We want to find the biaxial strain in the (11-20) plane at which ZnS (P6_3mc) has a band gap of 3.50 eV, to within 0.01 eV. The calculations use GLLB-SC in GPAW. Before these calculations, the crystal structures were relaxed with a different method, PBEsol. In this set of calculations, runs are possible at -0.8, 0, +0.8 and +1.6 % and nowhere in between.

Starting at +0.8 %, we obtain 3.63 eV. This lies above the target. To see which way the value moves, we run at 0 % as well and get 3.75 eV. A linear estimate from the last two points puts the target near +1.67 %, so we run at +1.6 %, the closest setting, and get 3.49 eV. That is within the tolerance, so the search ends here after three runs.